Finding the pressure at which Sc2AlGaO6 (P-6m2) reaches a given minimum direct gap

Using LDA in VASP, we search for the pressure at which the minimum direct gap of Sc2AlGaO6 (P-6m2) lies within 0.02 eV of 3.65 eV. Only the settings 0, 4, 8, 12 and 16 GPa are open to calculation, so the search proceeds over this list alone.

A first calculation at 0 GPa yields 3.52 eV. The first run sat at the very edge of the available settings, and its value came out too low. That leaves only one direction in which to move, so the next run uses 4 GPa. The result is 3.66 eV. This is within the tolerance of the target, so the search ends here. By interpolation between the runs, the exact target of 3.65 eV corresponds to about 3.71 GPa.